**A search over biaxial strain in the (001) plane for a target minimum direct gap in PbTiO3 (I4/m)**

The question is at which biaxial strain in the (001) plane the minimum direct gap of PbTiO3 (I4/m) reaches 2.67 eV, within 0.01 eV. We answer it with r2SCAN calculations in GPAW. In this protocol, the allowed settings are fixed to 0, +1.2, +2.4 and +3.6 %. Intermediate settings cannot be run.

The first run, at 0 %, gives 2.60 eV. The first run used a setting at one end of the available range, and its result came out too low. Only settings on one side are left to try, so the next run uses +2.4 %. It gives 2.73 eV. A straight line through the last two runs reaches the target at about +1.3 %. The nearest available setting is +1.2 %, which gives 2.67 eV. With this, the target of 2.67 eV is met within the tolerance, and the search stops.